# Search among crystals of space group P-42m that contain nitrogen for a target band gap

We searched 14 crystals of space group P-42m that contain nitrogen for one with a band gap of 2.07 eV (within 0.09 eV). Candidates were calculated one after another with PBEsol in VASP. The candidates and their already known mean atomic masses were as follows.

<table>
<tr><th>candidate</th><th>mean atomic mass (u)</th></tr>
<tr><td>Al4As2PN</td><td>37.84</td></tr>
<tr><td>Co8PN</td><td>51.64</td></tr>
<tr><td>YAlGa2N4</td><td>38.92</td></tr>
<tr><td>AlGa2SbN4</td><td>43.03</td></tr>
<tr><td>In4As2PN</td><td>81.76</td></tr>
<tr><td>ScAlGa2N4</td><td>33.43</td></tr>
<tr><td>ScAl2InN4</td><td>33.72</td></tr>
<tr><td>Ga4AsPN2</td><td>51.60</td></tr>
<tr><td>Sc6AlInN8</td><td>32.72</td></tr>
<tr><td>In4AsPN2</td><td>74.15</td></tr>
<tr><td>YGa2InN4</td><td>49.90</td></tr>
<tr><td>Sc2Ga5InN8</td><td>41.59</td></tr>
<tr><td>Y2ScGaN4</td><td>43.56</td></tr>
<tr><td>ScGa2InN4</td><td>44.41</td></tr>
</table>

For crystals of space group P-42m that contain nitrogen, earlier results indicated that the band gap is mostly smaller where the mean atomic mass is higher. The choice was guided by this.

The search began with In4As2PN. Its band gap was 0.00 eV. The result fell short of the target, so we went to Co8PN, whose mean atomic mass of 51.64 u is lower. It gave 0.00 eV. Too low. The next candidate, Sc6AlInN8, had a lower mean atomic mass of 32.72 u and came out at 2.16 eV. The result was within the tolerance, and the search ended with this crystal.